### Volume per atom of MgZn2CdS4 (P3m1) versus strain along [11-20] under uniaxial stress: search for a target value

For MgZn2CdS4 (P3m1), the strain along [11-20] under uniaxial stress giving a volume per atom of 22.45 Å³ (within 0.01 Å³) is determined by PBE calculations in VASP 6.6.1. Results can be obtained for -1.5, -0.75, 0, +0.75 and +1.5 %, but not for intermediate or other settings.

A first run at 0 % gives 22.33 Å³.

The result so far is too low. The search continues on the side indicated by the fact that stretching a crystal usually gives it more volume, with +1.5 % giving 22.45 Å³.

The result meets the target of 22.45 Å³ within tolerance, so the search stops here, after two runs.